For WMoTe2S2 (Cm), we look for the biaxial strain in the (100) plane at which the mean nearest-neighbour distance equals 2.4984 Å within 0.0005 Å. Each run uses r2SCAN+D3(BJ) in VASP. We can run the calculation only at -0.75, 0, +0.75 and +1.5 %.

A first calculation at 0 % returns 2.5016 Å. So far the value is too high. Given that stretching a crystal usually moves its atoms apart, the search turns to -0.75 %, where the calculation yields 2.4982 Å. The result is close enough to the target of 2.4984 Å, so no further run is needed. Interpolation places the setting for exactly 2.4984 Å at about -0.706 %.